# Finding the isotropic strain that gives CsPbI3 (cubic perovskite) a chosen volume per atom

For CsPbI3 (cubic perovskite), we look for the isotropic strain at which the volume per atom equals 51.72 Å³ within 0.30 Å³. Each run uses PBE in the unnamed plane-wave code. The calculations cover only the settings -4.98, -3.09, -2.87, -0.44, 0 and +0.24 %.

The search opens with a run at −4.98 %. It yields 44.78 Å³.

The value so far is too low. Since a stretched lattice has more volume per atom, the next run moves to −0.44 %, which gives 51.51 Å³. This meets the target 51.72 Å³ within the tolerance and ends the search after two runs.